Calculations with LDA, run in SIESTA, were used to find the biaxial strain in the (0001) plane that brings the effective electron mass of GaInS2 (R3m) to 0.353 mₑ, allowing a deviation of 0.010 mₑ. Calculations for this entry are available only at -2, 0, +1 and +2 %.

The search begins at 0 %, where the result is 0.139 mₑ. That falls short of the target, but one run alone does not reveal the direction to take. A second run at −2 % yields 0.357 mₑ. With this the result falls inside the tolerance, so no further runs are needed. Between the runs, the value should pass through exactly 0.353 mₑ at about −1.96 %.